### Pressure as a handle on the volume per atom of ZnCdO2 (R3m)

At which pressure does the volume per atom of ZnCdO2 (R3m) reach 13.938 Å³, to within 0.040 Å³? We answer this with PBEsol calculations in VASP. We can run the calculations at 0, 2, 4, 6 and 8 GPa, and at no other settings.

Our first run is at 8 GPa. It yields 13.096 Å³. Because pressure lowers the volume per atom, a value that is too low calls for 4 GPa next. This run gives 13.475 Å³.

From the last two runs, a linear estimate places the target at about −0.9 GPa. At 0 GPa, the nearest available setting, we obtain 13.917 Å³. That is close enough to the target of 13.938 Å³, and the search stops.

Here is the full list of runs, kept in the order in which they were made.

| pressure (GPa) | volume per atom (Å³) |
|---|---|
| 8 | 13.096 |
| 4 | 13.475 |
| 0 | 13.917 |